# Picking one crystal from crystals of the Cu3Au type by its elastic constant C11

Target: an elastic constant C11 of 54.0 GPa, within 10.0 GPa, among 11 crystals of the Cu3Au type. Calculations run one candidate at a time, with MACE-MPA-0 in MACE.

The candidates, with mean nearest-neighbour distance as known from earlier calculations:

| candidate | mean nearest-neighbour distance (Å) |
|---|---|
| K3Sr | 4.5901 |
| Rb3Sr | 4.8624 |
| YZr3 | 3.2843 |
| Cs3Sr | 5.1402 |
| Co3Mo | 2.5351 |
| MgIn3 | 3.2880 |
| ScGa3 | 2.9177 |
| Cd3Pd | 3.0110 |
| NbZn3 | 2.7894 |
| YPb3 | 3.4539 |
| ScNi3 | 2.6248 |

In crystals of the Cu3Au type, mean nearest-neighbour distance is a useful guide, since earlier results mostly pair a larger mean nearest-neighbour distance with a lower elastic constant C11. The search begins with ScGa3, whose elastic constant C11 is 134.5 GPa. The value lies above the target. A larger mean nearest-neighbour distance is called for, and YPb3, at 3.4539 Å, gives 58.2 GPa. Found after two runs: this crystal is within the tolerance of the target value.